To find the biaxial strain in the (0001) plane giving Ta2C (CdI2 type) a volume per atom of 14.136 Å³ (tolerance 0.040 Å³), a series of PBE calculations was carried out in SIESTA. The settings open to calculation are limited to -2, -1, 0, +1 and +2 %.

The search begins at 0 %, which gives 13.933 Å³. At this stage the result is too low. It is known that stretching a crystal usually gives it more volume, so the search moved to +2 %, which gave 14.334 Å³.

On a linear estimate from the two latest runs, the target lies near +1.0 %. The nearest setting is +1 %, giving 14.133 Å³. As this is within the tolerance around the target, the search ends.